Our aim was to locate the biaxial strain in the (010) plane at which VWN2 (Imm2) has a mean nearest-neighbour distance of 2.1201 Å, allowing a deviation of 0.0010 Å, and we did this through a series of PET-OMAD-S calculations in UPET. The calculations could only be carried out at -2, -1, 0, +1 and +2 %, so the answer has to be read from these settings.

At 0 %, the first calculation returned 2.1140 Å.

The value obtained so far was too low, and since stretching a crystal usually moves its atoms apart, the search moved to +1 %, which gave 2.1202 Å.

Since this is within the tolerance, the search was complete.